Search over biaxial strain in the (11-20) plane for a target volume per atom of NaLiNb2O6 (R3)

The biaxial strain in the (11-20) plane giving a volume per atom of 11.90 Å³ ± 0.04 Å³ for NaLiNb2O6 (R3) is sought. Runs are made with PBEsol in VASP. The available settings are limited to -1.5, 0, +1.5 and +3 %.

The first run is made at +1.5 %. Result: 12.14 Å³. Result so far: too high. It is known that stretching a crystal usually gives it more volume. Accordingly, -1.5 % was run next and gave 11.65 Å³.

By a straight line through the two latest results, the target lies at about 0.0 %. The run at 0 %, nearest to it, gives 11.90 Å³. This meets the target of 11.90 Å³ within the tolerance. No further runs were made.